To answer at which biaxial strain in the (001) plane the volume per atom of In2TeS (Ima2) reaches 30.3 Å³ within 0.1 Å³, runs with r2SCAN in VASP 6.6.1 are carried out. Within this work, runs are possible at -1.2, 0, +1.2 and +2.4 % and at no other settings.

First, 0 % is tried, giving 29.8 Å³. It is known that stretching a crystal usually gives it more volume. With the present value too low, the next run therefore uses +1.2 %, which yields 30.3 Å³. The tolerance is satisfied at this point, which concludes the search.